Runs with r2SCAN in VASP 6.6.1 are used to find the pressure at which the lattice parameter a of Ti2MoN3 (Immm) equals 2.971 Å within 0.002 Å. Calculations are available only at the following settings: 0, 3, 6 and 12 GPa.

The search begins at 0 GPa, with a result of 2.980 Å. The value so far is too high. Since pressure usually shortens the lattice parameters, the next run moves to 3 GPa, which gives 2.971 Å. The search is complete, since the result now meets the target of 2.971 Å within the tolerance. It used two runs.